The strain normal to the plane of CaCN2 (R-3m) as a function of biaxial strain in the (0001) plane

Calculations with SevenNet-0 in SevenNet were used to determine the biaxial strain in the (0001) plane for which CaCN2 (R-3m) reaches a strain normal to the plane of 0.58 %, within 0.05 %. The available runs are restricted to -1, -0.5, +0.5 and +1 %, and intermediate settings were not computed.

A first calculation at +1 % yields −0.54 %. The value so far is too low, and since a crystal that is stretched in a plane usually gets thinner across it, the next run moved to +0.5 %, which gave −0.27 %. A linear estimate from the last two runs points to about −1.07 %. We used −1 %, as near to this as possible, and found 0.55 %. The target, 0.58 %, is thus reached within the tolerance after three runs, and the search ends.